Which of 10 crystals that contain gallium has a maximum zone-centre phonon frequency without LO shift of 456.52 cm⁻¹, to within 20.00 cm⁻¹? Candidates are calculated one after another with r2SCAN in the unnamed code.

Previous calculations give the following values of the volume per atom for the candidates.

```json
[
  {"candidate": "GaAlSb2 (R3m)", "volume per atom (Å³)": 29.2},
  {"candidate": "ZrGa2 (Cmcm)", "volume per atom (Å³)": 18.3},
  {"candidate": "VGa (Cmcm)", "volume per atom (Å³)": 13.9},
  {"candidate": "Al2Ga2SiO8 (C2/m)", "volume per atom (Å³)": 10.1},
  {"candidate": "AlGaSbP (Pmm2)", "volume per atom (Å³)": 24.5},
  {"candidate": "Al5GaP6 (P3m1)", "volume per atom (Å³)": 20.5},
  {"candidate": "BaGa2 (P6/mmm)", "volume per atom (Å³)": 28.8},
  {"candidate": "AlGaInAs3 (Imm2)", "volume per atom (Å³)": 24.6},
  {"candidate": "YGa2N3 (P3m1)", "volume per atom (Å³)": 13.5},
  {"candidate": "Al2GaAs3 (Imm2)", "volume per atom (Å³)": 22.9}
]
```

Earlier results for crystals that contain gallium show that those with a larger volume per atom mostly have a lower maximum zone-centre phonon frequency without LO shift. This trend guides the choice of the next candidate.

1. YGa2N3 is taken as the starting candidate, and its maximum zone-centre phonon frequency without LO shift is found to be 717.62 cm⁻¹.
2. Too high, so Al5GaP6 is tried next, with a larger volume per atom of 20.5 Å³. Its result is 486.83 cm⁻¹.
3. The straight line defined by the last two results meets the target at a volume per atom of approximately 21.4 Å³. The next calculation is therefore for Al2GaAs3, whose volume per atom of 22.9 Å³ is the closest available, and it gives 360.79 cm⁻¹.

After three runs, the search is closed without a result. The rule used to select candidates, taken together with the values already computed, places the required volume per atom between 20.5 Å³ and 22.9 Å³. No untried candidate lies in this range. Of the crystals examined, Al5GaP6 came nearest, with 486.83 cm⁻¹.